**Pressure required for a given volume per atom of LaClO (P4/nmm)**

The pressure is sought at which LaClO (P4/nmm) has a volume per atom of 18.921 Å³, with a tolerance of 0.050 Å³. Calculations with PBEsol in VASP 6.6.1 decide the question. Only the settings 0, 1.5, 3 and 4.5 GPa can be computed.

The first run, at 3 GPa, gives 18.250 Å³.

It is known that pressure lowers the volume per atom. With the present value too low, the next run uses 0 GPa and gives 18.888 Å³.

With this result the target of 18.921 Å³ is reached within the tolerance, and the search stops.